At which pressure does Hf2SiC (R-3m) attain a volume per atom of 15.457 Å³, within 0.040 Å³? The question was addressed by a series of optB88-vdW calculations in CP2K. Calculations are available only at 0, 2, 4 and 8 GPa.

The first run, at 0 GPa, gave 15.645 Å³.

As the result is too high and pressure lowers the volume per atom, the search was moved accordingly. With 4 GPa, 15.274 Å³ was obtained.

A straight line through the last two runs reaches the target at about 2.0 GPa. The nearest available setting, 2 GPa, gave 15.453 Å³.

This lies within the tolerance, and the search was completed.